Which of 15 crystals that contain indium has a minimum direct gap of 0.391 eV, within 0.080 eV? Candidates are calculated one by one with SCAN in VASP. Earlier calculations supply formation energy for all candidates, listed below.

| candidate | structure | formation energy (eV/atom) |
|---|---|---|
| InI | zinc blende | -0.44 |
| In5BN6 | P31m | -0.14 |
| GaIn4AsP4 | Imm2 | -0.33 |
| Ga3InAs4 | P-4m2 | -0.35 |
| CrIn6O12 | R-3 | -1.74 |
| InAlN2 | P-4m2 | -0.82 |
| AlGaInP3 | P3m1 | -0.48 |
| In6TeO12 | R-3 | -1.75 |
| GaInO3 | R3m | -1.63 |
| In4BAsP4 | Imm2 | -0.09 |
| In4As3P | P-43m | -0.32 |
| GaIn3P4 | P-43m | -0.34 |
| YInN2 | R-3m | -0.98 |
| InBPN | R3m | -0.28 |
| GaIn3N4 | P3m1 | -0.17 |

Among crystals that contain indium, earlier results link a higher formation energy to a smaller minimum direct gap in most cases. The search uses this to pick the next candidate. Starting point GaInO3, result 1.272 eV. This is too high, so a crystal with a higher formation energy comes next: YInN2, whose formation energy is -0.98 eV/atom. It gives 2.298 eV. YInN2 moves away from the target despite its formation energy. The rule of thumb is only rough. Result too high. Next candidate In5BN6, formation energy -0.14 eV/atom, higher than before. Result 0.376 eV. Match found after three runs: this is the crystal that was sought.